What strain along [0001] under uniaxial stress puts the uniaxial stress of RbCa4AsO3 (P-6m2) at −0.333 GPa? Within 0.070 GPa is good enough. We try settings one by one with PBE in Quantum ESPRESSO 7.5. The choices are -1.6, -0.8, +0.8 and +1.6 %. Those are the only settings we can run.

The first run is at +1.6 %, and it gives 0.668 GPa.

Our value is too high. Because more stretching needs more tensile stress, the next step is +0.8 %. It gives 0.343 GPa.

A linear estimate from the last two runs says about −0.86 %. Closest available is −0.8 %. It gives −0.353 GPa.

That is inside the tolerance. We end the search after three runs.